Finding the pressure that gives TaP (I4_1md) a chosen lattice parameter a

The lattice parameter a of TaP (I4_1md) should come to 3.316 Å, within 0.002 Å. The question is which pressure achieves this. Runs with PBE in Quantum ESPRESSO are used to find out. Settings are fixed in advance. They are 0, 2, 4 and 8 GPa, and runs are possible at these only.

The search starts at 2 GPa. The result is 3.326 Å. So far the result is too high. Since pressure usually shortens the lattice parameters, the search moves to 8 GPa. That run gives 3.301 Å.

A linear estimate from the last two runs points to about 4.4 GPa. The closest setting that can be used is 4 GPa. The result there is 3.317 Å. This lies within the tolerance. The search took three runs.